The question here is which share of Zn replaced by Mg sets the mean nearest-neighbour distance of LaZn (CsCl type) to 3.2993 Å, within 0.0090 Å, and we answer it with PBE calculations in the unnamed plane-wave code. The available settings are 0, 25, 50, 75 and 100 %, and no others.

The first run, at 75 %, gives 3.3885 Å. To find the direction from a value that is too high, we add a run at 100 %, which yields 3.4362 Å.

A straight line through the two latest results crosses the target near 28 %. We therefore calculate at 25 %, the nearest setting, and get 3.3001 Å. This lies within the tolerance of the target, so the search ends.